LDA calculations in the unnamed code, done one candidate at a time, are used to find which of 10 films that contain gallium has a minimum direct gap within 0.04 eV of 1.53 eV. The following table collects the mean nearest-neighbour distance of the candidates, as obtained in earlier calculations.

| candidate | crystal structure | film | mean nearest-neighbour distance (Å) |
|---|---|---|---|
| Al2Ga2As3P(11-20) | R3m | 7.9 Å | 2.38 |
| GaInSbAs(11-20) | R3m | 8.5 Å | 2.54 |
| Al2GaP3(11-20) | P3m1 | 5.8 Å | 2.32 |
| AlGaBiAs(11-20) | R3m | 8.4 Å | 2.50 |
| GaCuO2(10-10) | P6_3/mmc | 5.1 Å | 1.83 |
| Ga2SbP(110) | – | 9 Å, P at the surface | 2.43 |
| Ga2BiAs(11-20) | R3m | 4.2 Å | 2.46 |
| Ga3AsP2(11-20) | P3m1 | 3.9 Å | 2.29 |
| Ga5AsP2N2(11-20) | R3m | 7.2 Å | 2.07 |
| InGaZnO4(11-20) | R3m | 8.2 Å | 1.92 |

Earlier results for films that contain gallium show that those with a larger mean nearest-neighbour distance mostly have a smaller minimum direct gap, and we use this to guide the choice.

We start with AlGaBiAs(11-20), which gives 0.69 eV.

Since the result is below the target, the next candidate should have a smaller mean nearest-neighbour distance. We choose Ga5AsP2N2(11-20) (2.07 Å), which gives 0.99 eV.

The result is too low. Going to a smaller mean nearest-neighbour distance leads us to GaCuO2(10-10) (mean nearest-neighbour distance 1.83 Å), with a result of 1.50 eV.

This matches the target of 1.53 eV within the tolerance, so this crystal is the one we were looking for, found after three runs.